Calculations (PW91, SIESTA 5.4.2) are used to find at which biaxial strain in the (010) plane the density of MgPdF4 (Cmmm) equals 4.365 g/cm³, to within 0.008 g/cm³. Runs are possible only at the following settings: -1, 0, +1 and +2 %.

At 0 %, 4.412 g/cm³ is obtained. Result so far: too high. It is known that stretching a crystal usually lowers its density. Accordingly, +1 % was run next and gave 4.362 g/cm³.

This meets the target of 4.365 g/cm³ within the tolerance. No further runs were made. Interpolation between the runs puts the exact value of 4.365 g/cm³ at about +0.94 %.